Pressure as a control on the volume per atom of Ge3SnS4 (Pmmm)

At which pressure does the volume per atom of Ge3SnS4 (Pmmm) come to 20.97 Å³, within 0.03 Å³? Calculations with SevenNet-l3i5 in SevenNet are used to answer this. The available settings were limited to 0, 0.5, 1 and 1.5 GPa.

A first run is made at 0 GPa and gives 21.48 Å³.
It is known that pressure lowers the volume per atom. With the current value too high, this points to 0.5 GPa, and the result there is 21.31 Å³.
Linear estimation from the last two runs gives about 1.50 GPa. At 1.5 GPa, the closest setting available, the result is 20.97 Å³.
With this value inside the tolerance, the search stops after three runs.

In the table below, the runs described so far are listed in the order in which they were carried out.

| pressure (GPa) | volume per atom (Å³) |
|---|---|
| 0 | 21.48 |
| 0.5 | 21.31 |
| 1.5 | 20.97 |